Which of 12 crystals of two elements has a density of 7.06 g/cm³, within 0.30 g/cm³? We calculated the density with PBEsol in VASP, one candidate at a time.

The known values of the mean atomic mass for the candidates are given in the following table.

| candidate | mean atomic mass (u) |
|---|---|
| Co3Ag (Pmmm) | 71.17 |
| ScS (rock salt) | 38.51 |
| V3Ge (Cu3Au type) | 56.36 |
| Nb7Ni6 (R-3m) | 77.12 |
| HfZn3 (Fm-3m) | 93.66 |
| FeNi (R-3m) | 57.27 |
| AlAg (P4/nmm) | 67.43 |
| Re2Si (I4/mmm) | 133.50 |
| Co3Ni (P-6m2) | 58.87 |
| CsRb (CsCl type) | 109.19 |
| Mn5O8 (C2/m) | 30.98 |
| InAg (P-3m1) | 111.34 |

Earlier results for crystals of two elements show that those with a higher mean atomic mass mostly have a higher density. This trend was used to guide the choice among the candidates.

The first candidate, Co3Ag, gives a density of 9.80 g/cm³. The value lies above the target. The next candidate, V3Ge, has a lower mean atomic mass of 56.36 u and gives 7.12 g/cm³. This agrees with the target of 7.06 g/cm³ within the tolerance, so this crystal is the one sought, identified after two runs.